This section looks for a crystal among 13 crystals of space group P-4m2 that contain sulfur whose Debye temperature is 427.26 K, within 10.00 K. Candidates are calculated one after another with MACE-MPA-0 in MACE.

The table below lists the volume per atom of each candidate, taken from earlier calculations.

| candidate | volume per atom (Å³) |
|---|---|
| MgHgS2 | 25.094 |
| TlCuS2 | 22.930 |
| Mg2SeS | 25.230 |
| Ga3CuP2S2 | 20.088 |
| CuHgTeS | 26.079 |
| Cd2SeS | 28.208 |
| ZnHgTeS | 28.147 |
| Zn2SeS | 21.938 |
| MgZnS2 | 21.660 |
| Al3CuP2S2 | 19.863 |
| Cu2SO | 13.947 |
| ZnBeS2 | 17.204 |
| CdHgTeS | 31.558 |

For crystals of space group P-4m2 that contain sulfur, earlier results suggest that the Debye temperature is mostly lower where the volume per atom is larger. Candidates are chosen with this in mind. The search begins with MgHgS2, which gives 217.05 K. With the result too low, ZnBeS2 follows, having a smaller volume per atom of 17.204 Å³. It gives 464.47 K. The last two results, joined by a straight line, point to a volume per atom near 18.391 Å³. Next is Al3CuP2S2, whose volume per atom of 19.863 Å³ is the closest remaining. The result is 425.36 K. With this result, the search has found its crystal.